This section describes how I searched 11 crystals that contain selenium for an effective electron mass of 1.4 mₑ (within 0.1 mₑ), computing the effective electron mass for each candidate in turn with LDA in SIESTA. The structures used here are those obtained from an earlier relaxation with PBE.

From earlier calculations, I have the following values of minimum direct gap for the candidates.

```
candidate            minimum direct gap (eV)
BaPt2Se3 (P4_12_12)                     0.69
ZnAl2Se4 (I-42m)                        1.83
Rb4SeS4 (P-43m)                         1.40
HgSnPb4Se6 (P-3m1)                      0.32
ZnGa2Se4 (I-42m)                        0.85
Sc2ZnSe4 (I-42m)                        2.05
ZnPbSeS (R3m)                           1.47
Y2ZnSe4 (I-42m)                         1.62
Zn3Cd2SeS4 (R3m)                        1.18
ZnIn2Se4 (I-42m)                        0.65
Y2CdSe4 (spinel)                        0.47
```

In earlier results for crystals that contain selenium, the ones whose minimum direct gap is larger mostly have an effective electron mass that is larger. This trend, which I apply only within crystals that contain selenium, guided the choice.

Starting with Y2ZnSe4, I obtain 0.8 mₑ.

Because this is too low, I picked Sc2ZnSe4 next, with a larger minimum direct gap (2.05 eV). The calculation yields 1.4 mₑ.

With this result, the crystal meets the target value 1.4 mₑ, and no further candidates were needed.